We now seek, among 11 crystals that contain barium, a crystal with a band gap of 2.10 eV, allowing 0.20 eV. The band gap is obtained with PBEsol in VASP 6.6.1 for one candidate after another. Before these calculations were made, the structures were relaxed with PBE, a different method. For every candidate the mean atomic mass is already known, and the table below lists it.

\begin{tabular}{lr}
\hline
candidate & mean atomic mass (u) \\
\hline
BaSnF6 (R-3) & 46.25 \\
BaSrHfPbO6 (Pmm2) & 70.66 \\
BaFeSnTe4 (I-4) & 117.47 \\
BaMgGa4 (Pmmm) & 73.42 \\
BaSrHfRuO6 (F-43m) & 60.05 \\
Ba3Ti2SnO9 (P4/mmm) & 51.36 \\
Ba2ZrTiO6 (P4/mmm) & 50.97 \\
BaGeSO2 (P4/mmm) & 54.80 \\
BaSrZr2O6 (I-42m) & 50.34 \\
BaCO3 (Pnma) & 39.47 \\
BaPbSO2 (P4/mmm) & 81.72 \\
\hline
\end{tabular}

Among crystals that contain barium, a higher mean atomic mass has mostly gone together with a smaller band gap in earlier results, and the search makes use of this.

First we calculate BaCO3, which gives 4.28 eV.

Since the value is too high, the next candidate is BaSrHfRuO6, with a higher mean atomic mass of 60.05 u. Its result is 0.00 eV.

A straight line through the last two points meets the target at a mean atomic mass of about 49.95 u. The nearest candidate left, BaSrZr2O6 with 50.34 u, gives 3.40 eV.

Joining the last two results by a straight line, we expect the target at a mean atomic mass of about 54.05 u. Among those left, BaGeSO2 (54.80 u) is nearest and gives 0.00 eV.

To bring the value up, we move to a lower mean atomic mass and take Ba2ZrTiO6, at 50.97 u. The calculation gives 2.14 eV.

This crystal is therefore the one we were looking for.